Screening crystals that contain aluminium for a target formation energy

Goal: find which of 16 crystals that contain aluminium has a formation energy of -2.62 eV/atom, within 0.09 eV/atom. We calculate the formation energy one candidate at a time with PBE+D3(BJ) in SIESTA 5.4.2. The table below gives the mean atomic mass, known in advance, for each candidate.

\begin{tabular}{lr}
\hline
candidate & mean atomic mass (u) \\
\hline
Al6Sb3As2P (P31m) & 59.00 \\
Al3Ga3Sb4As2 (Cm) & 77.25 \\
Al7SbAs2P4 (Cm) & 41.74 \\
Al2Ga9InSe12 (P31m) & 72.66 \\
Al3Ga2InSe4S2 (Cm) & 59.60 \\
AlGa2P2N (Imm2) & 40.40 \\
AlAgSi2N4 (I-4) & 30.88 \\
Zn6AlGa2BN8 (P1) & 37.87 \\
AlAgS2 (P3m1) & 49.74 \\
AlGa3P4 (P-43m) & 45.01 \\
AlGaO3 (R-3c) & 28.94 \\
Al2In3Bi2As3 (R3m) & 104.11 \\
Al3In3Se4S2 (Cm) & 67.12 \\
Al3GaIn4Se4S4 (Pm) & 65.88 \\
MgZnAl3GaO8 (R3m) & 26.31 \\
AlInO3 (R-3c) & 37.96 \\
\hline
\end{tabular}

The choice follows a trend from earlier results: in crystals that contain aluminium, the mean atomic mass and formation energy mostly rise together, so a higher mean atomic mass points to a higher formation energy.

1. Starting candidate Al3In3Se4S2. Result: -0.65 eV/atom.
2. That is too high, so we move to a crystal with a lower mean atomic mass: MgZnAl3GaO8, at 26.31 u. It gives -2.67 eV/atom.

That settles it. This crystal is the one sought, found after two runs.